To find which of 9 crystals that contain antimony reaches a band gap of 2.87 eV, to within 0.07 eV, the candidates go through HSE06@PBE calculations in GPAW 26.7.0 one at a time. All geometries had first been relaxed with PBEsol, a different method from the one used here. We already have the mean atomic mass of each crystal, as listed here.

```
candidate	structure	mean atomic mass (u)
Na6BiSbO8	P2	37.3
KSbS2	C2/c	56.2
Al3In2Sb2P3	Cm	64.7
Ga3SbAsP	Imm2	72.8
Ta3SbO10	Pmm2	58.9
AuW2SbO8	P2	67.9
Rb2TlSbCl6	Fm-3m	71.0
InAlSb2	P-4m2	96.3
Ga6SbAsP4	Cm	61.6
```

Within crystals that contain antimony, earlier results link a higher mean atomic mass to a smaller band gap in most cases. That link steers the choice.

First up is KSbS2, which gives 2.03 eV. The result is too low. Aiming higher, we pick a candidate with a lower mean atomic mass, namely Na6BiSbO8 with 37.3 u, and obtain 2.92 eV. This crystal meets the target, and the search stops here.